The strain along [001] under uniaxial stress required for a set minimum direct gap in GeSn3O4 (Cm)

Which strain along [001] under uniaxial stress gives GeSn3O4 (Cm) a minimum direct gap of 1.647 eV, to within 0.004 eV? Calculations with PBE in CP2K 2026.2 are used to find out. Structural relaxation was carried out separately, with rev-vdW-DF2, prior to these calculations. Consider only -1, 0, +1 and +2 %, since runs at any other setting are not possible here.

Start with +1 %. The result is 1.609 eV. The result falls short of the target. With only one run the direction is unknown, so we calculate at +2 % as well and obtain 1.646 eV. This lies within the tolerance, and the search ends.